We search among 9 films with (11-20) faces for one with an ionisation energy of 5.647 eV within 0.040 eV, computing one candidate after the other with PBEsol in VASP 6.6.1.

For each candidate, the table gives the band gap known from earlier calculations.

```
candidate          crystal structure             film  band gap (eV)
ZrSiC2(11-20)                 P6_3mc            8.2 Å           0.89
MgZnNF(11-20)                  P-6m2            7.0 Å           1.42
AlCdAsSe(11-20)                  R3m            6.2 Å           1.09
Mg2Cd3Te5(11-20)                 R3m            9.2 Å           1.80
Al2GaInSb4(11-20)                R3m           11.0 Å           0.49
InBAs2(11-20)                   P3m1            7.5 Å           0.41
Ga2CuAgO4(11-20)               P-6m2            7.5 Å           0.43
Si(11-20)                   P6_3/mmc  3.8 Å, H-capped           2.99
AlInAsP(11-20)                  P3m1            8.1 Å           1.44
```

Earlier results for films with (11-20) faces show that those with a larger band gap mostly have a higher ionisation energy. We use this to guide the choice.

Ga2CuAgO4(11-20) comes first. Its ionisation energy is 4.763 eV. The result falls short of the target. Next comes AlInAsP(11-20), whose band gap is larger at 1.44 eV, and it yields 5.352 eV. A linear estimate from the last two results suggests a band gap of roughly 1.95 eV. The closest remaining candidate is Mg2Cd3Te5(11-20) (1.80 eV), which yields 5.524 eV. Since the value is too low, we choose Si(11-20), with a larger band gap of 2.99 eV, and obtain 5.639 eV. This meets the target 5.647 eV, so this crystal is the one we look for. The search ends after four runs.